We run the unnamed code with r2SCAN at several values of the biaxial strain in the (110) plane until the electronic permittivity of ZrSiO4 (I4_1/amd) lies within 0.008 of 3.955. Runs are possible only at 0, +1.5, +3 and +4.5 %, and the search therefore stays within this set.

Starting at 0 %, we find 3.877. With the first setting at the edge of the range and its value too low, the search has only one direction to go. It proceeds to +3 %, which gives 3.935. The last two runs define a line that meets the target at roughly +4.0 %. We take the nearest setting, +4.5 %, and get 3.973. No setting meets the tolerance. The results for +3 % and +4.5 %, which are neighbours, bracket the target of 3.955. We report +4.5 %, with 3.973, as the closest, and linear interpolation places the target near +3.8 %.